## Selection of a crystal by density from crystals that contain titanium

The target was a density of 6.4 g/cm³, within 0.2 g/cm³, among 14 crystals that contain titanium. Calculations used PBEsol in Quantum ESPRESSO 7.5, one candidate at a time.

The candidates and their known mean atomic masses are listed below.

```
candidate           mean atomic mass (u)
Hf3TiSi4 (Cmmm)                    86.96
Ti3InGe (Pm-3m)                    66.21
HfTiSiSnO8 (I-4m2)                 41.76
ScTi6W (P-6m2)                     64.50
Hf2TiN3 (Immm)                     74.48
TiVSi4 (Amm2)                      35.19
Ti3O (P312)                        39.90
ZrHfTiN3 (P3m1)                    59.93
TiNbV2O8 (Cmm2)                    30.89
HfTiNb2C4 (C2/m)                   57.53
Sr2TiNbO6 (Fm-3m)                  41.20
Zr2HfTi2N5 (R-3m)                  52.67
TiZnCdSnO6 (R3)                    44.04
Ti2SiPb (P-6m2)                    82.75
```

The choice of candidates followed a trend seen in earlier results for crystals that contain titanium: where the mean atomic mass was higher, the density was mostly higher as well.

The first calculation, for TiVSi4, returned 4.4 g/cm³. Since the value fell short of the target, HfTiNb2C4 was chosen for its higher mean atomic mass of 57.53 u. Its result was 8.7 g/cm³. From the last two points, a straight line gave about 45.58 u for the mean atomic mass at the target. TiZnCdSnO6, with 44.04 u, was nearest among those left and gave 6.3 g/cm³. It matched 6.4 g/cm³ within the tolerance, which identified it as the crystal looked for. The search took three runs.